## Mean nearest-neighbour distance of ZnTe (zinc blende) as a function of thickness of a film with (110) faces

The aim is to find the thickness of a film with (110) faces at which ZnTe (zinc blende) has a mean nearest-neighbour distance of 2.6373 Å, within 0.0004 Å. The mean nearest-neighbour distance is calculated with MACE-MPA-0 in MACE 0.3.16. Calculations are available only at 4.4, 6.5, 8.7 and 10.9 Å.

A first calculation at 10.9 Å gives 2.6427 Å. The value from the first run, at the end of the range, is too high. The search therefore continues on the one remaining side with 8.7 Å, which yields 2.6373 Å. This run is within the tolerance, and the search concludes after two runs.